**Searching crystals of four elements for a given maximum zone-centre phonon frequency without LO shift**

Here the aim is to find, among 9 crystals of four elements, one with a maximum zone-centre phonon frequency without LO shift of 699.76 cm⁻¹, within 20.00 cm⁻¹. The calculations use SevenNet-l3i5 in SevenNet and cover one candidate at a time. The following table collects known values. It lists the mean nearest-neighbour distance of each candidate, as found in earlier calculations.

```
candidate	structure	mean nearest-neighbour distance (Å)
Sr2PtSO6	C2/m	1.903
CsRbTiCl6	F-43m	2.661
ZnPbTeSe	R3m	2.769
InPd6BBi	P-6	2.531
Sc2Pb3O5F2	I4/mmm	2.246
HfV2CN2	P3m1	2.120
Lu2AlGaO6	R3	1.992
AlCoNiRe	P4mm	2.492
Ba2CeNbO6	P4/mmm	2.271
```

The choice is guided by earlier results. For crystals of four elements, those with a larger mean nearest-neighbour distance mostly show a lower maximum zone-centre phonon frequency without LO shift. The search starts with InPd6BBi. It gives 395.58 cm⁻¹. This falls short of the target. The next crystal, HfV2CN2, has a smaller mean nearest-neighbour distance of 2.120 Å. Its result is 735.56 cm⁻¹. A straight line through the last two results puts the target at a mean nearest-neighbour distance of about 2.163 Å. Of the candidates left, Sc2Pb3O5F2 comes nearest, at 2.246 Å. It gives 633.42 cm⁻¹. The search ended without a match. From the results so far and the search rule, the wanted crystal should have a mean nearest-neighbour distance between 2.120 Å and 2.246 Å. None of the untried candidates lies in that range. The closest result was that of HfV2CN2, with 735.56 cm⁻¹.